## On the density of crystals of the CdI2 type and the search for a target value

Among 12 crystals of the CdI2 type, we seek one with a density of 8.11 g/cm³ within 0.30 g/cm³. The density is calculated for one candidate at a time with PBE+D3(BJ) in VASP 6.6.1. The mean atomic mass of each candidate, already known, is listed below.

```
candidate  mean atomic mass (u)
MoTe2                     117.0
Cs2Br                     115.2
PtTe2                     150.1
TiS2                       37.3
SnS2                       60.9
MgBr2                      61.4
CrO2                       28.0
SiO2                       20.0
RuS2                       55.1
SiC2                       17.4
Ta2N                      125.3
FeI2                      103.2
```

For crystals of the CdI2 type, prior data suggest that the mean atomic mass and the density rise together: a higher mean atomic mass mostly coincides with a higher density. This relation is used to guide the search. Calculation of the density of SiO2, the first candidate, gives 3.50 g/cm³. This result is too low, so a crystal with a higher mean atomic mass is chosen next: MgBr2, with a mean atomic mass of 61.4 u. It gives 3.86 g/cm³. With the result too low, MoTe2 is selected for its higher mean atomic mass (117.0 u). Its calculated value is 7.97 g/cm³. This identifies the crystal sought, and no further candidates need to be examined.